Question: which of 12 point defects in crystals that contain sulfur has a change in volume per atom of −0.505 %, within 0.100 %? The change in volume per atom is calculated with PBE+D3(BJ) in VASP, one candidate at a time. The distance to the site's neighbours of each candidate is known from earlier calculations. The table lists them.

| candidate | crystal structure | defect | mean distance to neighbours (Å) |
|---|---|---|---|
| GaInS2 | P6_3mc | 25% Si, +1.5% biaxial strain in the (0001) plane | 2.3778 |
| NbSn2S6 | P-3m1 | 12.5% In | 2.5842 |
| HfS2 | CdI2 type | 8.33% N, +3% biaxial strain in the (0001) plane | 2.0587 |
| ZrHf3S8 | C2/m | 6.25% Br | 2.7626 |
| ZrMoS4 | P-6m2 | I-doped, −1.6% biaxial strain in the (0001) plane, cell of 24 atoms | 2.9150 |
| Sn4Se3S5 | Pm | Bi-doped, cell of 24 atoms | 3.1030 |
| Sn4Se5S3 | Cm | 12.5% Bi | 2.8268 |
| NbSnSe2S2 | P3m1 | Sb-doped, cell of 24 atoms | 2.8479 |
| PtSeS | P3m1 | 20% Bi | 2.7582 |
| MoS2 | P6_3/mmc | Cl-doped, +1.5% biaxial strain in the (0001) plane, cell of 24 atoms | 2.5208 |
| WSeS | P-6m2 | P-doped, cell of 36 atoms | 2.4357 |
| WMo2Se3S3 | Cm | Br-doped, cell of 27 atoms | 2.6055 |

Trend for point defects in crystals that contain sulfur: larger distance to the site's neighbours, mostly larger change in volume per atom. Used to guide the search. First candidate: HfS2 with 8.33% N, with −2.762 %. The result is below the target. P-doped WSeS has a larger distance to the site's neighbours (2.4357 Å) and is tried next. It gives −0.449 %. This is the one that was looked for, with the target of −0.505 % met.